The aim is to find, among 14 elemental crystals, a crystal whose elastic constant C44 is 22 GPa within 2 GPa. Each candidate is calculated in turn with SevenNet-l3i5 in SevenNet.

The mean nearest-neighbour distance of each candidate is known from earlier calculations. The values are listed below.

```
candidate  structure  mean nearest-neighbour distance (Å)
Te            P3_121                                 2.88
Sb             Pm-3m                                 3.11
Y                hcp                                 3.55
As             Pm-3m                                 2.73
Be               hcp                                 2.23
Ag               bcc                                 2.87
Sn               bcc                                 3.31
Th               fcc                                 3.57
Na            I4/mmm                                 3.63
Ca            I4/mmm                                 3.79
Re               fcc                                 2.78
Cu               fcc                                 2.55
Sb               fcc                                 3.38
Au               bcc                                 2.87
```

Earlier results for elemental crystals show that those with a larger mean nearest-neighbour distance mostly have a lower elastic constant C44. This guides the choice among the candidates.

Candidate 1 is Sn. Its elastic constant C44 is 6 GPa. The result is below the target. A smaller mean nearest-neighbour distance is chosen next: Sb (Pm-3m), with 3.11 Å, which gives 11 GPa. Drawing a straight line through the last two results gives a mean nearest-neighbour distance near 2.67 Å. As, with a mean nearest-neighbour distance of 2.73 Å, is the nearest candidate left and yields 22 GPa. This crystal is the one that was sought. Its value matches the target of 22 GPa within the tolerance.